**Finding a crystal with a wanted band gap among crystals that contain tellurium**

Which of 11 crystals that contain tellurium has a band gap of 0.54 eV, within 0.10 eV? We calculate the band gap for one candidate at a time with PBE0 in VASP. The structures were relaxed beforehand with LDA. As a guide, here is the known mean atomic mass of every candidate.

```
candidate           mean atomic mass (u)
Bi2Sb2Te5S (P1)                      133
Na2Ca3Te4 (P-43m)                     75
Na2Cd3Te4 (P-43m)                     99
ZnTe (zinc blende)                    96
GaInAg2Te4 (Fmm2)                    114
ZnCdTe2 (P-4m2)                      108
HgTe (zinc blende)                   164
Zn3TeS2 (P3m1)                        65
MgZnTe2 (R3m)                         86
Na2Mg3Te4 (P-43m)                     70
GePbTe2 (R3m)                        134
```

Earlier results on crystals that contain tellurium show mean atomic mass and band gap moving in opposite directions in most cases. So a higher mean atomic mass points to a smaller band gap.

We start with MgZnTe2, which gives 3.05 eV. Since the value is too high, the next candidate has a higher mean atomic mass. That is GePbTe2, with 134 u. Its result is 1.33 eV. Assuming a straight line through the last two results, the target lies at a mean atomic mass of about 156 u. We pick HgTe (zinc blende), whose mean atomic mass of 164 u is closest, and get 0.00 eV. The search stopped after three runs without a match. The guiding rule and the results place the wanted mean atomic mass between 134 u and 164 u. No untried crystal lies in this interval. The closest value, 0.00 eV, belonged to HgTe (zinc blende).